Aim: among 11 crystals that contain lithium, find one with a density of 3.927 g/cm³, within 0.200 g/cm³. Candidates are calculated one by one with PBE in CP2K 2026.2.

The mean atomic mass of each candidate is already known:

\begin{tabular}{lrr}
\hline
candidate & structure & mean atomic mass (u) \\
\hline
Li2TaPO6 & P4/m & 32 \\
SrLi4P2 & R-3m & 25 \\
Li2SnPb & P4/mmm & 85 \\
Li3As & P6/mmm & 24 \\
BaLi4N2 & I4\_1/amd & 28 \\
Li3Pt & Fm-3m & 54 \\
LiScTeS & Pmm2 & 53 \\
Li2ZnSnS4 & Pmn2\_1 & 41 \\
Li6HgCl8 & Fm-3m & 35 \\
Li2TaVN4 & C2/m & 38 \\
LiAg3O2 & R-3m & 60 \\
\hline
\end{tabular}

Among crystals that contain lithium, those whose mean atomic mass is higher have mostly shown a higher density in earlier results. The search uses this as a guide. Starting with Li2SnPb, the calculated density is 6.319 g/cm³. To come down, the next choice is LiAg3O2, whose mean atomic mass of 60 u is lower. It gives 5.901 g/cm³. The result is too high. Next comes Li2ZnSnS4, whose mean atomic mass is lower (41 u). It gives 3.073 g/cm³. A straight line through the last two results puts the target at a mean atomic mass of about 47 u. Of those left, LiScTeS comes nearest (53 u) and gives 3.872 g/cm³. This crystal fits the target, so the search stops here.